To find a crystal among 11 crystals that contain gallium with an effective hole mass of 1.346 mₑ, within 0.060 mₑ, the candidates were calculated one by one with LDA, using GPAW 26.7.0. The crystal structures had been relaxed with PBEsol before these calculations were made. The table below lists the band gap of the candidates, as obtained in earlier calculations.

| candidate | band gap (eV) |
|---|---|
| GaAlSb2 (P-4m2) | 0.38 |
| AlGaAg2Se4 (I-4) | 0.53 |
| AlGaIn2O6 (P-6m2) | 1.77 |
| Ga2O3 (R-3c) | 2.69 |
| Al3Ga2InP6 (Cm) | 1.33 |
| Ga2CdO4 (Cc) | 0.98 |
| AlGaInN3 (P3m1) | 0.79 |
| SrLaGaO4 (I4mm) | 3.23 |
| Ga5InP6 (Pmm2) | 1.30 |
| Sc2AlGaSe6 (R3) | 0.74 |
| Ga2Si2O7 (C2/m) | 3.60 |

The choice was guided by earlier results for crystals that contain gallium, in which a larger band gap mostly went with a larger effective hole mass.

The search began with GaAlSb2, which gave 0.079 mₑ.

Since the result was too low, the next candidate was chosen with a larger band gap. This was Ga2O3 (2.69 eV), which gave 1.358 mₑ.

This crystal met the target within the tolerance, which concluded the search after two runs.